### Determination of the biaxial strain in the (0001) plane that yields a prescribed volume per atom in Si3C (P3m1)

Calculations with Tersoff in LAMMPS are used to find the biaxial strain in the (0001) plane for which Si3C (P3m1) attains a volume per atom of 14.992 Å³, to within 0.060 Å³. The settings considered here are restricted to -1.2, 0, +1.2 and +2.4 %.

At 0 %, a value of 14.625 Å³ is obtained. It is known that stretching a crystal usually gives it more volume. With the current value too low, the calculation was therefore repeated at +2.4 %, which yielded 15.171 Å³. A linear estimate from the last two runs places the target near +1.6 %. The closest setting available is +1.2 %, and it yields 14.895 Å³. The search therefore ends without a suitable setting. Although 14.992 Å³ is bracketed by the results for +1.2 % and +2.4 %, neither is close enough. +1.2 % comes nearest, giving 14.895 Å³. By linear interpolation, the target would be reached at about +1.6 %.